This section asks which share of P replaced by As gives Ta2WMoP4 (Cm) a lattice parameter b of 3.2762 Å, within 0.0010 Å. Each run is an r2SCAN calculation in VASP. The calculations are limited to a fixed set of settings, namely 0, 8.33, 12.5 and 25 %.

The first run, at 12.5 %, gives 3.2896 Å.

The result lies above the target. To learn which way to go, we add a run at 0 %, which gives 3.2762 Å. With the result inside the tolerance around the target of 3.2762 Å, the search is complete.